# Density of TaNb6N7 (R-3) as a function of pressure, and where it meets the target

For TaNb6N7 (R-3), the aim is to find the pressure at which the density becomes 9.245 g/cm³, within 0.010 g/cm³. This was done with PET-OMat-S, using UPET. I should say that runs are possible at 0, 3, 6 and 9 GPa and at nothing in between.

The first run, at 0 GPa, gave 8.972 g/cm³.

Up to now the value is too low. It is known that pressure raises the density. Following that, the search moves on to 6 GPa, where the result is 9.162 g/cm³.

Going by a straight line through the last two points, the target should be reached near 8.6 GPa. The nearest available setting, 9 GPa, gave 9.252 g/cm³.

This result is close enough to 9.245 g/cm³, so no further runs are needed. The search took three runs in total.